Dependence of the gap between filled and empty levels of MoTeS (sheet) on the share of S replaced by P

To determine the share of S replaced by P at which MoTeS (sheet) attains a gap between filled and empty levels of 0.061 eV, within 0.020 eV, a series of PBEsol calculations was carried out in GPAW. Only the settings 0, 8.33, 14.29 and 25 % can be examined, as the runs are restricted to these values.

The value obtained at 8.33 %, the starting point, is 0.151 eV. The value is too high, but the direction of the required change is not yet known. A calculation at 14.29 % gives 0.101 eV.

Continuing in the same direction, the calculation at 25 % gives 0.000 eV. Between 14.29 % and 25 %, two adjacent settings among those available, the result passes through the target of 0.061 eV without either one falling within the tolerance. Of these, 14.29 % is closer, at 0.101 eV, and linear interpolation suggests the target would be met at about 18.5 %.

The complete series of runs, in the order in which it was carried out, is given in the following table.

\begin{tabular}{lr}
\hline
share replaced (\%) & gap between filled and empty levels (eV) \\
\hline
8.33 & 0.151 \\
14.29 & 0.101 \\
25 & 0.000 \\
\hline
\end{tabular}